My question here is which of 12 crystals that contain nickel reaches a maximum zone-centre phonon frequency without LO shift of 181 cm⁻¹, with a tolerance of 6 cm⁻¹. I answered it by calculating candidates one after another with PBEsol in the unnamed code. For each candidate the mean atomic mass is already known. It is listed in the following table.

| candidate | structure | mean atomic mass (u) |
|---|---|---|
| AlNiRh | P3m1 | 63 |
| Al2Ni5Pd | I4/mmm | 57 |
| Ni2SiGe | Pmm2 | 55 |
| Ti2Ni | P-3m1 | 51 |
| AlNi5As | P4/mmm | 56 |
| Al4Ni5Cu | P4/mmm | 46 |
| TiNi4PbO8 | F-43m | 44 |
| Al2CoNi5 | I4/mmm | 51 |
| Ni3O | P6_322 | 48 |
| Al7Ni | I4/mmm | 31 |
| Mg2Ni3B | R-3m | 39 |
| TbNiSb | half-Heusler | 113 |

Among crystals that contain nickel, a higher mean atomic mass has mostly gone together with a lower maximum zone-centre phonon frequency without LO shift in earlier results, and I let this guide my choice.

1. The search starts with Ni2SiGe. Its maximum zone-centre phonon frequency without LO shift is 367 cm⁻¹.
2. This is too high, so I turned to a crystal with a higher mean atomic mass: AlNiRh, whose mean atomic mass is 63 u. It gives 389 cm⁻¹.
3. With AlNiRh the value went the wrong way, against the expected tendency. Clearly the mean atomic mass does not settle the matter alone, and the search goes on. As the value is too high, I went on to TbNiSb, whose mean atomic mass of 113 u is higher. The calculation gives 177 cm⁻¹.

With this, I have found the crystal sought. The search took three runs.